Among 11 crystals that contain selenium, we calculate the mean nearest-neighbour distance of one candidate at a time with PBEsol in VASP, looking for one within 0.0300 Å of 2.2850 Å. The table below gives the mean atomic mass, which is known for all candidates:

```
candidate       structure  mean atomic mass (u)
MnCoTeSe             P3m1                 80.11
Re2MoSe4               P1                112.04
Cd5Se4S              R-3m                 91.00
HfSnSe4            I4_1/a                102.18
CsNaSeO4            P-3m1                 42.70
Na4Ag3AuTe2Se2       Fmm2                 85.47
Mg3Te2Se            I-4m2                 67.85
MgZn7Se8               Pm                 69.61
Mg3Zn3Se4O2           R32                 51.41
ZnBe3SeO3              Pm                 27.42
AlGaAu2Se4            I-4                100.82
```

The choice is guided by a pattern seen earlier in crystals that contain selenium. Those whose mean atomic mass is higher mostly have a larger mean nearest-neighbour distance.

Our first calculation, for Na4Ag3AuTe2Se2, gives 2.8728 Å.

The result is above the target, so we turn to a crystal with a lower mean atomic mass, namely Mg3Zn3Se4O2 (51.41 u), which gives 2.2808 Å.

This is the crystal we were looking for.